Dependence of the density of InP (zinc blende) on share of In replaced by Ga

At what share of In replaced by Ga does the density of InP (zinc blende) come to 4.78 g/cm³, within 0.03 g/cm³? Calculations with PET-MAD-S 1.6+D3(BJ) in UPET 0.3.1 answer this. The runs are restricted to 0, 25, 50, 75 and 100 %.

The search starts at 25 %, with 4.67 g/cm³. The result falls short of the target, and a single run fixes no direction, so a trial at 0 % is made, giving 4.77 g/cm³. The result matches the target of 4.78 g/cm³ within the tolerance, so the search ends after two runs.